The task is to find the thickness of a film with (110) faces at which CdGeAs2 (I-42d) has a mean nearest-neighbour distance of 2.5003 Å. A result within 0.0030 Å counts. We use PET-OMat-S in UPET 0.3.1. The answer must come from the settings we can actually run. Those are 4.2, 8.4, 12.6 and 16.8 Å, and only those.

Run one, at 16.8 Å, gives 2.5149 Å. We started at the extreme setting. The value was too high. So we can only move in one direction, and 8.4 Å comes next. It gives 2.5014 Å. This is close enough. At 8.4 Å we get 2.5014 Å, which meets the target. We needed two runs.